This search looked among 9 crystals that contain aluminium for one with a band gap of 4.70 eV, within 0.20 eV. Candidates were calculated one after another using HSE06 in VASP. Before these calculations, all structures were relaxed with r2SCAN.

The mean atomic mass of every candidate was already known and is listed below.

```json
[
  {"candidate": "Hf3NbAl12", "structure": "Im-3m", "mean atomic mass (u)": 59.51},
  {"candidate": "GaAl3N4", "structure": "Pmm2", "mean atomic mass (u)": 25.84},
  {"candidate": "AlGaIn2As4", "structure": "P-42m", "mean atomic mass (u)": 78.25},
  {"candidate": "Al6AsPN4", "structure": "P3m1", "mean atomic mass (u)": 26.98},
  {"candidate": "Al3B2As3P2", "structure": "R3m", "mean atomic mass (u)": 38.93},
  {"candidate": "YAlIn2N4", "structure": "I-4", "mean atomic mass (u)": 50.19},
  {"candidate": "Al2GaAs3", "structure": "P3m1", "mean atomic mass (u)": 58.08},
  {"candidate": "AlIn5As2P4", "structure": "P3m1", "mean atomic mass (u)": 72.90},
  {"candidate": "BeAl2SiN4", "structure": "I-42m", "mean atomic mass (u)": 18.39}
]
```

The choice of the next candidate was guided by earlier results for crystals that contain aluminium: in these, a higher mean atomic mass was mostly found together with a smaller band gap.

Al2GaAs3 was taken as the first candidate. Its band gap was 2.03 eV. The value fell short of the target, so the search moved to a lower mean atomic mass, taking GaAl3N4 (25.84 u). It gave 3.94 eV. Being too low, this pointed to a crystal with a lower mean atomic mass. The choice was BeAl2SiN4, with 18.39 u, and it gave 4.71 eV. This was the crystal that had been looked for, and the search ended after three runs.